## Worked solution: a target maximum zone-centre phonon frequency without LO shift among crystals of space group Pmm2

Question: which of these 11 crystals of space group Pmm2 reaches a maximum zone-centre phonon frequency without LO shift of 382.5 cm⁻¹, within 20.0 cm⁻¹? I answer it by calculating candidates one by one with PBEsol in the unnamed code.

Earlier calculations give the mean nearest-neighbour distance of each candidate, as listed below.

| candidate | mean nearest-neighbour distance (Å) |
|---|---|
| Al5GaSb6 | 2.66 |
| NbMoN2 | 2.19 |
| Ca2TaBiO6 | 2.04 |
| Ca2TiSnO6 | 2.01 |
| VMoN2 | 2.09 |
| TaMoN2 | 2.18 |
| WMoSiGe | 2.52 |
| Ta2NbRuN4 | 2.13 |
| TaWSiC | 2.30 |
| NbWCN | 2.18 |
| Al3InAs4 | 2.47 |

I choose using a trend from earlier results for crystals of space group Pmm2: where the mean nearest-neighbour distance is larger, the maximum zone-centre phonon frequency without LO shift is mostly lower.

1. First I calculate NbMoN2: 604.4 cm⁻¹.
2. To bring the value down I need a larger mean nearest-neighbour distance, so I calculate Al3InAs4 (2.47 Å) and find 369.1 cm⁻¹.

With this I have found the crystal for the target of 382.5 cm⁻¹ after two runs.